To find an electron affinity of 5.023 eV within 0.020 eV among 8 films that contain cadmium, the candidates are calculated one by one with r2SCAN+D4 in VASP. The geometries had been optimized with PBE prior to the calculations reported here. The band gap of the candidates, as obtained in earlier calculations, is summarised in the following table.

| candidate | crystal structure | film | band gap (eV) |
|---|---|---|---|
| Cd5Se2S3(11-20) | R-3m | 4.0 Å | 1.4 |
| CdO(110) | zinc blende | 7.3 Å | 0.9 |
| CdSe(110) | zinc blende | 11.0 Å | 1.6 |
| MgCd2Te3(11-20) | P3m1 | 9.3 Å | 2.1 |
| HgCdSe2(11-20) | P3m1 | 4.4 Å | 2.0 |
| Cd2HgTe3(100) | I-4m2 | 7.1 Å | 1.4 |
| Cd2SeS(11-20) | P3m1 | 8.6 Å | 2.1 |
| Cd3Te2Se(010) | Imm2 | 20.6 Å | 1.3 |

Among films that contain cadmium, a larger band gap mostly goes with a smaller value of electron affinity, according to earlier results. The search makes use of this. First, CdSe(110) is calculated, giving an electron affinity of 4.390 eV. This result is too low, so the next candidate has a smaller band gap: CdO(110), with 0.9 eV. It gives 5.014 eV. The crystal therefore meets the requirement, and no further candidate is examined.